For CsMgF3 (cubic perovskite), the strain along [111] under uniaxial stress was sought at which the density equals 4.556 g/cm³ to within 0.008 g/cm³, using SIESTA 5.4.2 with PBE. Calculations are available only at -3, -1.5, 0, +1.5 and +3 %.

The first setting tested was 0 %, giving 4.596 g/cm³.

It is known that stretching a crystal usually lowers its density. Because the current value is too high, +1.5 % was chosen next, and it yielded 4.553 g/cm³.

The target of 4.556 g/cm³ is thereby met within the tolerance, and the search was stopped.

An exact value of 4.556 g/cm³ would be expected at approximately +1.40 %, by interpolation between the runs.